At which pressure does the density of MgF2 (Pa-3) reach 3.607 g/cm³, within 0.030 g/cm³? I answer this with SevenNet-0 calculations in SevenNet. Runs were possible only at 0, 5, 10 and 20 GPa, so the answer is limited to these settings.

I start at 0 GPa, which gives 3.317 g/cm³. The value so far is too low. Since pressure raises the density, I moved to 5 GPa, which gave 3.490 g/cm³.

A linear estimate from the last two runs puts the target near 8.4 GPa, so I run at 10 GPa, the closest available setting. It gives 3.620 g/cm³. That is close enough to the target of 3.607 g/cm³, and the search ends here.

The table below lists all runs described above, in the order I made them.

<table>
<tr><th>pressure (GPa)</th><th>density (g/cm³)</th></tr>
<tr><td>0</td><td>3.317</td></tr>
<tr><td>5</td><td>3.490</td></tr>
<tr><td>10</td><td>3.620</td></tr>
</table>